Calculations with LDA in SIESTA are used to determine the share of In replaced by Al at which GaIn4As2P3 (Cm) has a band gap of 0.657 eV, to within 0.060 eV. The crystal structures entering these calculations had been relaxed with PBEsol in a prior step. No settings other than 0, 25, 50, 75 and 100 % were considered in the runs.

We begin at 100 %, where the calculation yields 1.186 eV. With the extreme setting already giving too high a value, the search can only proceed in one direction. The next run therefore uses 50 %, and the value it gives is 0.646 eV. The value falls within the tolerance, and the search stops here, having used two runs.